Using PBE in Quantum ESPRESSO, we look for the share of Co replaced by Ni that gives CoSi2 (fluorite) a density of 4.902 g/cm³, within 0.010 g/cm³. Only a discrete set of settings can be examined here, namely 0, 25, 50, 75 and 100 %.

The search starts at 100 %, where the calculation gives 4.716 g/cm³. Because the opening run used a setting at the end of the range and fell short, every remaining candidate lies on a single side of it. We take 50 % next and obtain 4.897 g/cm³. With this result inside the tolerance, the search is complete. It took two runs.